The target is a volume per atom of 11.10 Å³ for Fe (I4/mmm), to within 0.02 Å³. The setting varied is biaxial strain in the (001) plane, and each run uses PBE in VASP 6.6.1. Of all possible settings, only 0, +0.8, +1.6 and +2.4 % are covered by calculations.

The search begins at +0.8 %, with a result of 10.87 Å³. It is known that stretching a crystal usually gives it more volume. With the current value too low, the next run uses +1.6 % and yields 10.98 Å³.

On a straight line through the previous two results the target falls at about +2.47 %. Running at +2.4 %, the nearest setting, gives 11.09 Å³. The search is complete after three runs, since the result lies within the tolerance.